**Finding the biaxial strain in the (0001) plane that gives AlGaSbP (R3m) a target minimum direct gap**

We want the minimum direct gap of AlGaSbP (R3m) to come to 0.33 eV, give or take 0.01 eV, and we look for the biaxial strain in the (0001) plane that does this. Each run is a PBE calculation in GPAW. The available settings are -1, 0, +1 and +2 %, and no others can be used for a run.

We start at +1 % and obtain 0.25 eV.
We are below the target and need a second point to find the direction. At 0 % the result is 0.30 eV.
A straight line through the last two runs reaches the target at about −0.6 %. The nearest setting available is −1 %, and it gives 0.33 eV.
With this, we are within the tolerance of the target, and no further runs are needed.